The question now is at which share of Cl replaced by Br the Debye temperature of LiCl (rock salt) reaches 313 K, to within 8 K. I answer it with PBE calculations in GPAW 26.7.0. I can only run the calculation at 0, 25, 50, 75 and 100 %, so I will restrict the search to these settings.

The first run, at 75 %, gives 283 K. That is too low, and a single run does not tell me which way to go, so I try 25 % next. This gives 353 K. A straight line through the last two runs reaches the target at about 54 %. The nearest setting available is 50 %, which gives 313 K. This is near enough to 313 K, and the search is finished.